# SiGe2C (P-4m2): adjusting biaxial strain in the (001) plane to reach a chosen volume per atom

Task for SiGe2C (P-4m2): tune the biaxial strain in the (001) plane until the volume per atom hits 16.81 Å³, within 0.04 Å³. All runs use PBEsol in GPAW 26.7.0. The only settings we can calculate are -2, -1, 0, +1 and +2 %.

First run at +1 %: 16.61 Å³. So far the value is too low, and stretching a crystal usually gives it more volume. This points to +2 % as the next setting. It gives 16.82 Å³. The result falls within the tolerance, and the search ends. For exactly 16.81 Å³, interpolation between runs suggests about +1.95 %.